**Finding a target bulk modulus among crystals with the half-Heusler structure that contain tin**

In this exercise I search 8 crystals with the half-Heusler structure that contain tin for a bulk modulus of 39.6 GPa, within 2.0 GPa, calculating one candidate at a time with PET-OMAD-S in UPET.

Before starting, I list the formation energy of the candidates, which earlier calculations have already provided.

```
candidate  formation energy (eV/atom)
LuAuSn                        -0.8158
HfPdSn                        -0.7613
ScAuSn                        -0.8270
MgAuSn                        -0.4721
ScCuSn                        -0.6093
MgCuSn                        -0.1988
LiAlSn                        -0.1862
LiInSn                        -0.2444
```

To pick candidates, I rely on what earlier results show for crystals with the half-Heusler structure that contain tin: those with a higher formation energy mostly have a lower bulk modulus.

I start with ScCuSn. The calculation gives 82.3 GPa.

This is too high, so I take a crystal with a higher formation energy next: LiInSn, whose formation energy is -0.2444 eV/atom. It gives 38.3 GPa.

This is the crystal I was after, which ends the search.